The aim is to find, among 9 crystals of space group C2, one with an effective electron mass of 0.504 mₑ to within 0.020 mₑ. Each candidate is calculated in turn with PBE in VASP 6.6.1.

The table lists the band gap for each candidate, taken from earlier calculations.

| candidate | band gap (eV) |
|---|---|
| Si2TeO3 | 2.75 |
| Mg3ZnGe4O12 | 2.25 |
| LaNb2AlO8 | 2.50 |
| YSc3AlGaN6 | 1.00 |
| Ag6TeSBr2 | 0.42 |
| ScAlIn2N4 | 1.49 |
| HfSiGe2O8 | 4.22 |
| Ag6TeSI2 | 0.38 |
| SrCdAg4O4 | 0.54 |

Earlier results for crystals of space group C2 show that those with a larger band gap mostly have a larger effective electron mass. This guides the choice of candidates.

1. First, ScAlIn2N4: the result is 0.190 mₑ.
2. The result falls short of the target. We move to a larger band gap and take Mg3ZnGe4O12 (2.25 eV), which yields 0.323 mₑ.
3. Too low. The next choice is Si2TeO3, whose band gap of 2.75 eV is larger, and its result is 0.499 mₑ.

Si2TeO3 meets the target with 0.499 mₑ, after three runs.